Target formation energy among crystals of two elements

Among 10 crystals of two elements, one with a formation energy of −2.30 eV/atom, within 0.10 eV/atom, was sought. Each candidate was calculated in turn with revPBE in ABINIT.

For each candidate the mean nearest-neighbour distance was known from earlier calculations, as listed in the following table.

```
candidate           mean nearest-neighbour distance (Å)
WN (WC type)                                      2.208
CaSi2 (R-3m)                                      2.623
ScZr3 (Cu3Au type)                                3.228
YZr3 (Cu3Au type)                                 3.303
SiO2 (I4_1/amd)                                   1.771
BeAl (R-3m)                                       2.523
BeAl (CsCl type)                                  2.529
NbP (zinc blende)                                 2.429
SiO2 (rutile)                                     1.774
NbN (WC type)                                     2.243
```

Earlier results for crystals of two elements showed that those with a larger mean nearest-neighbour distance mostly had a higher formation energy. This guided the choice of candidates.

For NbN, the first candidate, the formation energy came out as −1.02 eV/atom. Too high, so the search moved to a smaller mean nearest-neighbour distance, choosing SiO2 (I4_1/amd) at 1.771 Å. It gave −2.36 eV/atom. This one fell within the tolerance and was taken as the result of the search for −2.30 eV/atom.